Tuning the density of AlBPN (P3m1) through the biaxial strain in the (0001) plane

The aim of this part of the work was to locate the biaxial strain in the (0001) plane for which the density of AlBPN (P3m1) equals 2.85 g/cm³ within a tolerance of 0.01 g/cm³. The calculations were carried out with PBE in VASP. Since runs are possible only at -2, -1, 0, +1 and +2 %, the answer is restricted to these values.

An initial calculation at 0 % yields 2.96 g/cm³. It is known that stretching a crystal usually lowers its density. As the current result was too high, this pointed to +1 % as the next setting, and the run there gave 2.91 g/cm³. The straight line defined by the last two results crosses the target at approximately +2.2 %, so the next run was made at +2 %, the nearest available setting. It yields 2.86 g/cm³. This value lies within the tolerance, so the search was complete after three runs.

A complete record of the runs discussed above is given in the table that follows, in the order of their execution.

| strain (%) | density (g/cm³) |
|---|---|
| 0 | 2.96 |
| 1 | 2.91 |
| 2 | 2.86 |